**Finding a crystal with the right minimum direct gap among crystals of space group R3m**

Which of these 11 crystals of space group R3m has a minimum direct gap of 2.0 eV? We accept anything within 0.1 eV and check candidates one by one with PBE calculations in CP2K. Before any of this, the structures had already been relaxed with PBEsol.

We don't have to calculate the mean atomic mass. It is already known for all candidates:

```json
[
  {"candidate": "ScInN2", "mean atomic mass (u)": 46.9},
  {"candidate": "ScAlN2", "mean atomic mass (u)": 25.0},
  {"candidate": "ScGaN2", "mean atomic mass (u)": 35.7},
  {"candidate": "ScAlTeC", "mean atomic mass (u)": 52.9},
  {"candidate": "AlIn3P4", "mean atomic mass (u)": 61.9},
  {"candidate": "Ga5AsP4", "mean atomic mass (u)": 54.7},
  {"candidate": "Al3Ga2P5", "mean atomic mass (u)": 37.5},
  {"candidate": "Al5As4P", "mean atomic mass (u)": 46.6},
  {"candidate": "BaHfN2", "mean atomic mass (u)": 86.0},
  {"candidate": "CaSn2PbO6", "mean atomic mass (u)": 58.1},
  {"candidate": "Ga3InP4", "mean atomic mass (u)": 56.0}
]
```

Among crystals of space group R3m, earlier results show that a higher mean atomic mass mostly comes with a smaller minimum direct gap. This guides which candidate we try next.

Our first choice is ScInN2, and we get 1.4 eV. With the value below the target, ScGaN2 is tried next for its lower mean atomic mass of 35.7 u. The result is 2.3 eV. A straight line through the two latest results crosses the target at a mean atomic mass of about 39.4 u. So we pick Al3Ga2P5, with 37.5 u, and get 2.0 eV. This is the one, so we stop the search here.